The question addressed here is which biaxial strain in the (0001) plane gives ZnSiN2 (R3m) a mean nearest-neighbour distance of 1.7637 Å, with a tolerance of 0.0020 Å. The answer is obtained from PBEsol calculations in VASP. Runs can be carried out at -2.4, -1.2, 0, +1.2 and +2.4 % only.

At 0 %, the starting point, the calculation returns 1.7790 Å. With the value too high, the relation that stretching a crystal usually moves its atoms apart determines the side on which to continue. The run at −1.2 % returns 1.7712 Å. A linear estimate based on the last two results places the target near −2.4 %. The run is made at the closest available setting, −2.4 %, and yields 1.7637 Å. This result is within the tolerance, and the search ends after three runs.

For reference, all runs described above are summarised below in chronological order.

```json
[
  {"strain (%)": 0, "mean nearest-neighbour distance (Å)": 1.7790},
  {"strain (%)": -1.2, "mean nearest-neighbour distance (Å)": 1.7712},
  {"strain (%)": -2.4, "mean nearest-neighbour distance (Å)": 1.7637}
]
```